Mean nearest-neighbour distance of CaS (rock salt) as a function of pressure

This experiment determines, with PET-MAD-S 1.6 in UPET 0.3.1, the pressure at which CaS (rock salt) has a mean nearest-neighbour distance within 0.01 Å of 2.83 Å. Only the settings 0, 1.5, 3 and 6 GPa are available for the calculations.

Run 1, at 0 GPa, gives 2.85 Å. At this stage the result is too high, and pressure usually brings the atoms closer together. Setting 1.5 GPa is therefore run next. It gives 2.83 Å. With this result inside the tolerance, the search is concluded.